In this example we search 10 films that contain oxygen for one with a work function of 5.18 eV, within 0.08 eV. Each candidate's work function is calculated in turn with PBE in VASP. Here is the mean nearest-neighbour distance of each candidate, as found in earlier calculations.

```
candidate	crystal structure	film	mean nearest-neighbour distance (Å)
NbVO4(100)	I-4m2	5.8 Å	1.891
Zn2TeO(110)	–	9 Å, O at the surface	2.184
InCuO2(10-10)	R-3m	5.8 Å	1.882
V2SeO3(100)	–	9 Å, Se at the surface	1.946
IrWO4(010)	Cmmm	10.1 Å	1.976
EuMnO2(11-20)	R-3m	3.4 Å	2.053
Ga2CO(11-20)	P3m1	10.0 Å	1.947
TaWO4(010)	Cmmm	14.2 Å	1.985
SnSiO4(100)	C2	5.0 Å	1.743
MnO(110)	rock salt	9.4 Å	2.132
```

We can use earlier results for films that contain oxygen here: those with a larger mean nearest-neighbour distance mostly have a smaller work function, so this guides the choice. First, SnSiO4(100): the calculation gives 7.14 eV. Too high. Following the rule of thumb, we move to a larger mean nearest-neighbour distance and try Ga2CO(11-20) (1.947 Å), which gives 4.94 eV. A straight line through the last two results puts the target at a mean nearest-neighbour distance of about 1.925 Å. Of the crystals left, V2SeO3(100) comes nearest, with 1.946 Å, and it gives 5.20 eV. That is close enough to the target of 5.18 eV, so the search ends with this crystal.